Problem: at which share of Sc replaced by Y does the density of Sc2O3 (Pnma) reach 5.252 g/cm³, to within 0.070 g/cm³? We answer this with PBEsol calculations in the unnamed code. Keep in mind that calculations are available only at 0, 25, 50, 87.5 and 100 %, so the answer has to be one of these settings.

A first run at 25 % gives 4.907 g/cm³. Too low. To learn which direction helps, we make a second run at 87.5 % and obtain 5.782 g/cm³. The linear estimate through the last two runs is about 50 %. At 50 %, the nearest setting available, the result is 5.284 g/cm³. That is within the tolerance, which ends the search after three runs.

The table below lists all runs described above, in the order in which they were made.

| share replaced (%) | density (g/cm³) |
|---|---|
| 25 | 4.907 |
| 87.5 | 5.782 |
| 50 | 5.284 |